**Selection of a crystal with a given maximum zone-centre phonon frequency without LO shift from crystals of space group R3m**

This search determines which of 11 crystals of space group R3m reaches a maximum zone-centre phonon frequency without LO shift of 214 cm⁻¹ within 10 cm⁻¹. The maximum zone-centre phonon frequency without LO shift is obtained with WC in SIESTA 5.4.2, for one candidate per run. The candidates and their bulk modulus, as obtained in earlier calculations:

```
candidate	bulk modulus (GPa)
ZnAlPSe	73
GePb2C	53
Al2AsP	77
ZnAlSbSe	54
SnPbSeS	58
Zn2AsI	35
MgGeN2	128
GaInSb2	46
Zn3Cd2Se2S3	60
GeTe	55
Al2SbAs	61
```

Among crystals of space group R3m, a higher bulk modulus has mostly gone with a higher maximum zone-centre phonon frequency without LO shift in earlier results. The next candidate is chosen on this basis.

The first candidate is Al2AsP. Its maximum zone-centre phonon frequency without LO shift is 422 cm⁻¹. To lower the result, GaInSb2 is chosen, whose bulk modulus is lower (46 GPa). Its value is 210 cm⁻¹. This crystal is the one sought, and the search ends.